The aim of this search is a net spin moment per atom of 0.41 μB within 0.02 μB among 8 crystals that contain nitrogen. The net spin moment per atom of each candidate was calculated individually with LDA in GPAW. The mean nearest-neighbour distance of each candidate is known from earlier calculations and is listed below.

```
candidate  structure  mean nearest-neighbour distance (Å)
Mn3GaN         Pm-3m                               2.0005
CrN        rock salt                               1.9965
Fe3RhN         Pm-3m                               2.0084
RbInCuN2       P-4m2                               2.2895
TiN          WC type                               2.1137
TiIn3N4        Pm-3m                               2.2626
GaCo3N         Pm-3m                               1.9848
TiCrCN        P4/mmm                               2.0285
```

Among crystals that contain nitrogen, a larger mean nearest-neighbour distance has mostly gone with a smaller net spin moment per atom in earlier results, and I chose candidates accordingly. Starting with TiIn3N4, I obtain 0.07 μB. To raise the result, I turned to TiN, which has a smaller mean nearest-neighbour distance of 2.1137 Å. Its result is 0.00 μB. Against the rule of thumb, TiN moved the result away from the target. The mean nearest-neighbour distance evidently does not determine the outcome alone, and the search continued. To raise the result, I turned to CrN, which has a smaller mean nearest-neighbour distance of 1.9965 Å. Its result is 0.65 μB. Drawing a straight line through the two most recent results gives a mean nearest-neighbour distance of roughly 2.0398 Å. I therefore calculated TiCrCN (2.0285 Å), the nearest candidate left, and obtained 0.40 μB. With this result, the crystal meets the target value 0.41 μB, and no further candidates were needed.